This entry searches 14 crystals that contain titanium for an elastic constant C13 of 214.33 GPa, allowing a deviation of 7.00 GPa. Each candidate is calculated separately with PET-OMAD-S in UPET 0.3.1.

Previous calculations have established the volume per atom of all candidates. The values are collected in the table that follows.

| candidate | structure | volume per atom (Å³) |
|---|---|---|
| TiO2 | I4_1/amd | 11.295 |
| ZrTiMo4N6 | P-3m1 | 10.058 |
| TiTaVC3 | I4mm | 9.922 |
| CsTi2PC | P4mm | 23.778 |
| Ti3Nb2N5 | R-3m | 9.776 |
| HfTiC | R3m | 14.535 |
| Ti5Ru4W | P4/mmm | 14.379 |
| TiAlCu2 | P4mm | 13.412 |
| Ti2CdN2 | P4mm | 15.772 |
| Ti2VCN2 | P-3m1 | 9.179 |
| TiWSeS | P3m1 | 15.026 |
| Ti3Nb2CN4 | R3m | 9.899 |
| ZrHfTi2Nb2N6 | P3m1 | 10.470 |
| Ti2ZnCuSi4 | P-4m2 | 13.553 |

The selection is guided by a trend found earlier for crystals that contain titanium: those with a larger volume per atom tend to have a lower elastic constant C13.

1. Starting with TiTaVC3, one obtains an elastic constant C13 of 112.95 GPa.
2. A smaller volume per atom is called for, as the last value was too low. For Ti3Nb2N5, with a volume per atom of 9.776 Å³, the calculation gives 218.15 GPa.

Its value lies within the tolerance, and this crystal is accordingly the one that was sought. The search required two runs.